Which of 10 crystals that contain oxygen has a minimum direct gap of 4.31 eV, within 0.10 eV? We calculated the minimum direct gap with PBE+D3 in GPAW, one candidate at a time. Prior to these calculations, the geometries were relaxed with PBE. The known values of the mean atomic mass for the candidates are given in the following table.

| candidate | mean atomic mass (u) |
|---|---|
| Mg2Zn3CdO6 (P3m1) | 37.76 |
| SiO2 (I-4) | 20.03 |
| La2O3 (Ia-3) | 65.16 |
| SiO2 (fluorite) | 20.03 |
| SiO2 (P3_221) | 20.03 |
| LiH2ClO (Cmcm) | 12.08 |
| CsPH2O4 (P2_1) | 28.74 |
| CsSbH2O4 (P2_1) | 40.09 |
| Ga2O3 (C2/m) | 37.49 |
| CsAsH2O4 (P2_1) | 34.23 |

Earlier results for crystals that contain oxygen show that those with a higher mean atomic mass mostly have a smaller minimum direct gap. This trend was used to guide the choice among the candidates. For SiO2 (I-4), the first candidate, the calculation yields 5.66 eV. The value lies above the target. The next candidate, CsAsH2O4, has a higher mean atomic mass of 34.23 u and gives 3.96 eV. Linear estimation from the two most recent results points to a mean atomic mass of about 31.31 u. Among the remaining crystals, CsPH2O4, with 28.74 u, is closest and gave 5.22 eV. With the target set at 4.31 eV, the search did not yield a matching crystal. The rule applied throughout, together with the results obtained, constrains the mean atomic mass of the wanted crystal to lie between 28.74 u and 34.23 u. None of the candidates not yet examined falls in this window, and the best approximation remains CsAsH2O4, with 3.96 eV.